The question here is at which pressure the density of B2SbAs (P-4m2) reaches 6.05 g/cm³, within 0.03 g/cm³. Calculations with r2SCAN in VASP are used to answer it. Only the settings 0, 4, 8 and 12 GPa were available for the runs.

A first run is made at 12 GPa and gives 6.21 g/cm³. It is known that pressure raises the density. With the present value too high, the next run therefore uses 4 GPa, which yields 5.89 g/cm³. The last two runs, joined by a straight line, place the target at about 8.0 GPa. At 8 GPa, the nearest setting to that, the result is 6.05 g/cm³. With this value inside the tolerance, the search is complete after three runs.

In the table below, the runs described above appear in the order in which they were carried out.

```
pressure (GPa)  density (g/cm³)
12                         6.21
4                          5.89
8                          6.05
```